For SrO (rock salt), the thickness of a film with (001) faces is sought at which the electron affinity equals 1.14 eV, within 0.01 eV. Calculations with PBE, carried out in VASP, provide the answer. The available settings are restricted to 7.8, 10.4, 13 and 15.6 Å, and no intermediate values can be computed.

The initial run is made at 10.4 Å. It gives 1.19 eV. The result lies above the target. To establish which way to move, a second run is made at 13 Å, yielding 1.16 eV. Proceeding further in the same direction, the next run is made at 15.6 Å. It gives 1.14 eV. The deviation from the target is within the tolerance, and the search ends here.